### Finding the biaxial strain in the (001) plane that gives Nb2Se3 (P2_1/m) the density we want

At what biaxial strain in the (001) plane does the density of Nb2Se3 (P2_1/m) reach 6.721 g/cm³, to within 0.008 g/cm³? In this example we answer that question with SevenNet-0 calculations in SevenNet. You cannot pick any setting you like, though. A run can be carried out at -1.5, -1, -0.5 and 0 % only.

Starting at -1 %, we obtain 6.785 g/cm³. At the moment the value is too high. It helps to recall that stretching a crystal usually lowers its density. Following this, we choose -0.5 %, and the result is 6.746 g/cm³.

A straight line through the last two runs reaches the target at about -0.18 %. The nearest setting available is 0 %, which gives 6.706 g/cm³. The search stops here without a setting that works. For -0.5 % and 0 %, which sit side by side among the available settings, the results lie either side of 6.721 g/cm³ but both fall outside the tolerance. The better of the two is 0 %, at 6.706 g/cm³. A straight line between them crosses the target at about -0.19 %.

For reference, here are all of the runs from this example, in the order we made them.

```
strain (%)  density (g/cm³)
-1                    6.785
-0.5                  6.746
0                     6.706
```